### Search among crystals that contain carbon for a target bulk modulus

Among 14 crystals that contain carbon, one with a bulk modulus of 164.0 GPa ± 10.0 GPa is to be found. PET-OMat-S calculations in UPET are made for one candidate at a time.

Values of formation energy, known for each candidate from previous calculations, are summarised in the following table.

```
candidate           formation energy (eV/atom)
Si2Ge3Sn2C (Amm2)                         0.33
Hf4Sn2CN (P-3m1)                         -0.94
Zr2HfCN2 (P3m1)                          -1.57
TiNb2CN2 (I4/mmm)                        -1.03
Si2Ge2PbC (Cm)                            0.45
SiSnC2 (I-42d)                            0.28
Cr4C3N (Pm-3m)                           -0.01
Ta2Mo3CN4 (P3m1)                         -0.64
HfNbWC3 (P3m1)                           -0.48
Si5Sn2C (Pm)                              0.32
Nb2W3C2N3 (Pm)                           -0.57
Si2Ge3Sn2C (R3m)                          0.50
AlMo4C3 (P6_3/mmc)                       -0.08
TiTa3Nb2C3 (Cm)                          -0.60
```

Earlier results for crystals that contain carbon show that those with a higher formation energy mostly have a lower bulk modulus. This was used to guide the choice of candidates.

The search is started with Si2Ge3Sn2C (Amm2). Its bulk modulus is found to be 63.2 GPa. Since the value is too low, a lower formation energy is looked for. HfNbWC3 (-0.48 eV/atom) is chosen and gives 286.1 GPa. The linear estimate from the last two results is a formation energy of about -0.04 eV/atom. The remaining candidate nearest to that is Cr4C3N, at -0.01 eV/atom, and it gave 217.4 GPa. Fitting a straight line to the last two results gives a formation energy of about 0.36 eV/atom. So Si5Sn2C is next, at 0.32 eV/atom. Its result is 78.5 GPa. Following a straight line through the last two results, a formation energy of about 0.12 eV/atom should fit. SiSnC2, with 0.28 eV/atom, is the nearest remaining and gives 161.1 GPa. Since the result lies within the tolerance of the target, the search among the crystals is ended here, after five runs.